Using SevenNet-0 in SevenNet, the Debye temperature is calculated for candidates from a set of 12 crystals that contain zinc, one after another, until one reaches 423.4 K within 10.0 K.

The following table summarizes the mean nearest-neighbour distance of the candidates, as obtained in earlier calculations.

| candidate | structure | mean nearest-neighbour distance (Å) |
|---|---|---|
| ZnBeS2 | I-42d | 2.18 |
| MgZn2SnO4 | C2/m | 2.14 |
| Zn3CdHgS5 | R3m | 2.41 |
| ZnCd2Co6Si3 | Cmmm | 2.42 |
| ZnCuSe2 | R3m | 2.43 |
| HfZn2SnO6 | R3 | 2.03 |
| Zn4SiGeO8 | I-4 | 1.79 |
| Mg2Zn3O5 | I-4m2 | 2.00 |
| Zn5HgSe2S4 | P3m1 | 2.39 |
| MgZnTe2 | P4/mmm | 2.94 |
| MgZnSn2As4 | Aem2 | 2.54 |
| ZnCd3Se4 | P-43m | 2.58 |

The choice is guided by earlier results for crystals that contain zinc, in which a larger mean nearest-neighbour distance was mostly accompanied by a lower Debye temperature. Starting with MgZnTe2, the search obtains a Debye temperature of 229.7 K. This is too low, so the next candidate should have a smaller mean nearest-neighbour distance: Zn5HgSe2S4, with 2.39 Å. It gives 251.5 K. The value falls short of the target. The next choice is Zn4SiGeO8, which has a smaller mean nearest-neighbour distance of 1.79 Å, and the calculation gives 417.2 K. This is close enough to the target of 423.4 K, and the search among the crystals ends here.